### Finding a target heat capacity at 300 K among crystals that contain aluminium

I looked among 11 crystals that contain aluminium for a heat capacity at 300 K of 20.2 J/(K·mol of atoms), within 0.3 J/(K·mol of atoms). The heat capacity at 300 K was calculated for one candidate after another, with PET-OMAD-S in UPET.

Earlier calculations give the mean nearest-neighbour distance of all candidates, as listed below.

| candidate | structure | mean nearest-neighbour distance (Å) |
|---|---|---|
| Al2O3 | C2/m | 1.7930 |
| Al3PtRhIr | P4mm | 2.5928 |
| HgAl2Se4 | I-4 | 2.4413 |
| ScAlIn2 | P4/mmm | 3.0591 |
| Al4AsP3 | P-4m2 | 2.3837 |
| Al2Cu | Cmcm | 2.6585 |
| Li2AlRh | F-43m | 2.5689 |
| ZrAlNi2 | Heusler | 2.6217 |
| Al6PN5 | P31m | 1.9314 |
| Al3Pd5 | Cmmm | 2.5865 |
| AlOs | CsCl type | 2.5914 |

For crystals that contain aluminium, earlier results indicate that a larger mean nearest-neighbour distance mostly goes with a higher heat capacity at 300 K, and I chose the candidates with this in mind.

The first candidate is Al2Cu, and its heat capacity at 300 K comes out as 24.1 J/(K·mol of atoms).

That is too high, so I turned next to a crystal with a smaller mean nearest-neighbour distance: Al4AsP3, whose mean nearest-neighbour distance is 2.3837 Å. It gives 21.1 J/(K·mol of atoms).

Too high, so I looked for a smaller mean nearest-neighbour distance and took Al6PN5 (1.9314 Å). The result is 16.7 J/(K·mol of atoms).

After three runs, the search ends without a match. From the results so far and the rule that guided the search, I expected the wanted crystal to have a mean nearest-neighbour distance between 1.9314 Å and 2.3837 Å, but none of the untried candidates falls in that range. The closest result was that of Al4AsP3, at 21.1 J/(K·mol of atoms).